We determine the strain along [0001] under uniaxial stress at which the density of Na2Nb3S6 (R32) reaches 3.959 g/cm³ to within 0.006 g/cm³, using PET-MAD-S 1.6 calculations performed with UPET. Calculations could be carried out only at -1, 0, +1 and +2 %.

The first run, at 0 %, gives 3.972 g/cm³. The current value is too high. As stretching a crystal usually lowers its density, the appropriate next setting is +1 %, for which the calculation returned 3.940 g/cm³. The search concludes without a suitable setting. Between the neighbouring settings 0 % and +1 % the result passes through the target of 3.959 g/cm³, yet neither value is within the tolerance. Of the two, 0 % comes closest, with 3.972 g/cm³, and a linear estimate places the target at roughly +0.4 %.